### Selecting from crystals of three elements by transverse speed of sound

To find a crystal among 12 crystals of three elements with a transverse speed of sound of 1.3 km/s, within 0.1 km/s, the candidates were calculated one by one with MACE-MPA-0, using MACE. For all candidates, the mean atomic mass had already been established. It is listed below.

```json
[
  {"candidate": "ScTaO4 (I-4m2)", "mean atomic mass (u)": 48.32},
  {"candidate": "Co2NiCu (P-6m2)", "mean atomic mass (u)": 60.03},
  {"candidate": "La2Se2S (P-6m2)", "mean atomic mass (u)": 93.56},
  {"candidate": "Cr4CN3 (Pm-3m)", "mean atomic mass (u)": 32.75},
  {"candidate": "TaNb3Rh12 (Im-3m)", "mean atomic mass (u)": 105.91},
  {"candidate": "SrGeS3 (cubic perovskite)", "mean atomic mass (u)": 51.29},
  {"candidate": "Pd4Se5S3 (R3)", "mean atomic mass (u)": 76.39},
  {"candidate": "In5P3N2 (R3m)", "mean atomic mass (u)": 69.50},
  {"candidate": "AlInBi2 (P-4m2)", "mean atomic mass (u)": 139.94},
  {"candidate": "Co6NiPd (Pmm2)", "mean atomic mass (u)": 64.84},
  {"candidate": "Ir2RuSi6 (P-3m1)", "mean atomic mass (u)": 72.67},
  {"candidate": "TiAlAg (I4mm)", "mean atomic mass (u)": 60.91}
]
```

For crystals of three elements, a higher mean atomic mass had mostly coincided with a lower transverse speed of sound in earlier results, so candidates were selected with this in mind.

First, SrGeS3 was calculated, with a result of 2.5 km/s. To bring the value down, the search moved to a higher mean atomic mass: La2Se2S, with 93.56 u, gave 1.7 km/s. A straight line through the last two results gave about 114.69 u for the mean atomic mass at the target. The candidate left closest to this was TaNb3Rh12, at 105.91 u, and it gave 3.5 km/s. With TaNb3Rh12, the value moved further from the target, against expectation. This indicated that other factors besides the mean atomic mass played a part, and the search continued. To bring the value down, the search moved to a higher mean atomic mass: AlInBi2, with 139.94 u, gave 1.3 km/s. This was the crystal that had been sought, and the search ended there.